Screening crystals of space group R3m that contain sulfur by density

The search is among 11 crystals of space group R3m that contain sulfur. The target is a density of 6.1 g/cm³, within 0.1 g/cm³. Calculations are made singly, with SevenNet-l3i5 in SevenNet.

The mean atomic mass is already known for each candidate. It is listed below.

```
candidate,mean atomic mass (u)
V4SeS7,42.3
AlAgTeS,73.6
Cd5Te4S,110.5
MgHg3Se2S2,106.0
CdHgS2,94.3
Cd8Se5S3,86.9
MgZn3Se2S2,55.3
GaHgSbS,106.0
HfAgS2,87.6
ZnAlPS,38.8
MgCd3Se2S2,72.9
```

It has been found for crystals of space group R3m that contain sulfur that, where the mean atomic mass is higher, the density is mostly higher as well. This guides the search.

The first choice is MgZn3Se2S2, with a result of 4.1 g/cm³. The value is too low. The next candidate, CdHgS2, has a higher mean atomic mass (94.3 u). For it, 5.9 g/cm³ is obtained. Too low a value is found. Next comes GaHgSbS, whose mean atomic mass is higher, at 106.0 u. The result is 6.2 g/cm³. With this crystal, the search is complete after three runs.